### Adjusting thickness of a film with (111) faces to obtain a given density of states near the Fermi level for Zr (fcc)

The question taken up next concerns Zr (fcc): which thickness of a film with (111) faces gives it a density of states near the Fermi level of 1.636 states/eV per atom, to within 0.020 states/eV per atom? It is settled by calculations with r2SCAN in GPAW. Calculations are available at 5.1, 7.7, 10.3 and 12.9 Å and at no other settings.

Starting at 7.7 Å gives a value of 1.686 states/eV per atom. The value exceeds the target, but one run alone does not reveal which way the setting should change. A second run at 12.9 Å gives 1.393 states/eV per atom.

At 10.3 Å, between 7.7 Å and 12.9 Å, whose results enclose the target, the calculation gives 1.639 states/eV per atom. Here the result agrees with the target of 1.636 states/eV per atom to within the tolerance, and the search closes after three runs.

Each of the runs discussed so far appears in the table that follows, arranged in order of execution.

\begin{tabular}{lr}
\hline
thickness (Å) & DOS within 0.2 eV of the Fermi level (states/eV per atom) \\
\hline
7.7 & 1.686 \\
12.9 & 1.393 \\
10.3 & 1.639 \\
\hline
\end{tabular}